Which share of Cl replaced by I gives Ag5PS4Cl2 (Amm2) a lattice parameter c of 6.78 Å, within 0.03 Å? Calculations with PBE in VASP settle this. Only 0, 25, 50, 75 and 100 % are available as settings for the runs.

Starting at 0 %, we obtain 6.35 Å. We begin at the edge of the range and get a value that is too low. This leaves one direction open, so we continue with 25 % and obtain 6.48 Å.

From the last two runs, a linear estimate gives about 83 %. The nearest setting we can use is 75 %, and it gives 6.77 Å. This meets the target of 6.78 Å within the tolerance, which ends the search after three runs.